# Finding a crystal with the wanted electron affinity among films with (11-20) faces

I looked for a crystal among 11 films with (11-20) faces with an electron affinity of 4.6 eV, give or take 0.1 eV. Each candidate was calculated in turn with PBEsol in GPAW. I used structures that had already been relaxed with LDA.

From earlier calculations I have the band gap for every candidate:

```
candidate	crystal structure	film	band gap (eV)
HfSiC2(11-20)	P3m1	10.0 Å	1.35
Al2AsP(11-20)	P3m1	7.8 Å	1.73
Cd2TeSe(11-20)	P3m1	4.4 Å	2.22
LiZnSb(11-20)	P6_3mc	6.5 Å	0.28
InCuPI(11-20)	R3m	18.6 Å	0.81
LiGaO2(11-20)	R-3m	4.3 Å	2.11
MnCdTe2(11-20)	P-3m1	4.1 Å	0.46
GaInSb2(11-20)	R3m	8.9 Å	0.73
ZnCdO2(11-20)	R3m	5.0 Å	1.07
Cd2TeS(11-20)	P3m1	8.6 Å	1.58
CsICl2(11-20)	R-3m	12.0 Å	2.14
```

Earlier results for films with (11-20) faces show that those with a larger band gap mostly have a smaller electron affinity. I used this to guide the choice.

The search starts at LiGaO2(11-20), whose electron affinity is 3.3 eV. Since the result is below the target, I picked MnCdTe2(11-20), with a smaller band gap of 0.46 eV. Its result is 4.5 eV. This crystal is the match, and the search is finished after two runs.